The task is to find which of 13 crystals that contain tellurium has a formation energy of -0.255 eV/atom, within 0.030 eV/atom. The formation energy is computed with PBEsol in VASP 6.6.1, one candidate at a time.

For each candidate the mean atomic mass is known in advance. The values are as follows.

```
candidate     structure  mean atomic mass (u)
ZnCuTe2            P3m1                  96.0
Sc2Sb2Te4SeS       Imm2                  95.5
Zn4TeSe2S         P-42m                  72.4
ScNbSiGeTe8          Cm                 104.9
Ge2SnTeSe2         Imm2                  91.6
Mo6SbTe8            R-3                 114.6
Pb3Te2S          I4/mmm                 151.5
LiScTe2             R3m                  76.8
In2Au2Te3S           C2                 129.8
Cd4Hg2Te5Se        P3m1                 130.6
GaIn6Te6Se          R3m                 114.5
Sb4Te3Se3            C2                 110.7
Mg6Te2SeS3         Pmm2                  48.0
```

We rely on a trend seen earlier for crystals that contain tellurium: where the mean atomic mass is higher, the formation energy is mostly higher as well. This helps decide which candidate comes next. The first candidate is ZnCuTe2, and its formation energy comes out at -0.164 eV/atom. Since the value is too high, the next choice is Ge2SnTeSe2, whose mean atomic mass of 91.6 u is lower. It yields -0.237 eV/atom. That meets the requirement, and this crystal is the one the search was after. The search took two runs.